**Worked example: searching sheets that contain indium for a target band gap**

We are looking for a band gap of 0.47 eV, within 0.05 eV, among 9 sheets that contain indium. The band gap is calculated for one crystal at a time, with rev-vdW-DF2 in CP2K 2026.2. The table below lists the mean nearest-neighbour distance of each candidate, known from earlier calculations.

```
candidate	form	mean nearest-neighbour distance (Å)
InSe	turned 180°, Se over Se	2.6853
GaInTeSe	single layer	2.6625
InBrO	2 layers	2.3461
GaIn3Se4	single layer	2.6115
GaInSe2	single layer	2.5356
InGeSbSe4	single layer	2.7428
In2BiSbTe3Se3	single layer	2.8102
In2TeSe	3 layers	2.7831
InGeBiTe4	single layer	2.9910
```

Earlier results for sheets that contain indium show that those with a larger mean nearest-neighbour distance mostly have a smaller band gap. We use this to guide the choice. First up is InGeSbSe4, with a result of 0.57 eV. Since the result exceeds the target, the next candidate has a larger mean nearest-neighbour distance. This is In2TeSe (2.7831 Å), which gives 0.48 eV. That matches the target of 0.47 eV, so the search ends with this crystal.